This entry records the search for the pressure at which the volume per atom of TaAlGe2O6 (Fm-3m) reaches 10.611 Å³, within 0.020 Å³. Each run is an LDA calculation performed in GPAW. Calculations are available only at the following settings: 0, 2, 4, 6 and 8 GPa.

At 2 GPa, the initial calculation yields 10.810 Å³. So far the result is too high. It is known that pressure lowers the volume per atom. The search therefore moves to 4 GPa, which yields 10.714 Å³. A straight line through the last two runs reaches the target at about 6.1 GPa. The nearest available setting is 6 GPa, which gives 10.624 Å³. The result is within the tolerance, so no further run is needed. In total, three runs were made.